Searching crystals of three elements for a given minimum direct gap

Among 9 crystals of three elements we look for a crystal whose minimum direct gap is 1.0 eV to within 0.1 eV. Each candidate is calculated separately with PBE, using GPAW 26.7.0.

Known mean atomic masses of the candidates:

\begin{tabular}{lr}
\hline
candidate & mean atomic mass (u) \\
\hline
Mg3CdS4 (Pm-3m) & 39 \\
HfWO5 (Pmn2\_1) & 63 \\
TaSbS5 (Pm) & 66 \\
MgZnCl4 (I4\_1/amd) & 39 \\
GeC2O6 (C222) & 21 \\
AlGa2P3 (Imm2) & 43 \\
Na2HCl (P4/mbm) & 21 \\
InFeO3 (R32) & 44 \\
SrIBr (P4/nmm) & 98 \\
\hline
\end{tabular}

For crystals of three elements, earlier results suggest that a higher mean atomic mass usually comes with a smaller minimum direct gap, so the choice follows that trend. We start with GeC2O6, which gives 3.9 eV. A candidate with a higher mean atomic mass should bring the value down. The next one is TaSbS5, whose mean atomic mass is 66 u, and it gives 0.4 eV. From a linear estimate, the target corresponds to a mean atomic mass of roughly 58 u. We therefore calculate HfWO5, whose mean atomic mass of 63 u is nearest to this, and obtain 0.9 eV. This matches the target of 1.0 eV within the tolerance. The crystal sought has been found.